# Tuning the lattice parameter a of ZnO (wurtzite) through the pressure

Here the task is to find which pressure gives ZnO (wurtzite) a lattice parameter a of 3.204 Å, within 0.003 Å, and PBEsol calculations in GPAW do the work. Now, runs can be done at 0, 2, 4, 6 and 8 GPa, but not at any other setting.

The first run is at 8 GPa, and it comes out at 3.179 Å. The value so far is too low, and since pressure usually shortens the lattice parameters, the next setting to try is 6 GPa, which gives 3.191 Å. The linear estimate from the last two runs is about 3.8 GPa. We take 4 GPa, as close as we can get, which gives 3.204 Å. That is within the tolerance of the target, so the search stops here.

Putting it all in one place, the table shows the runs from above in the same order as they were carried out.

```
pressure (GPa)  a (Å)
8               3.179
6               3.191
4               3.204
```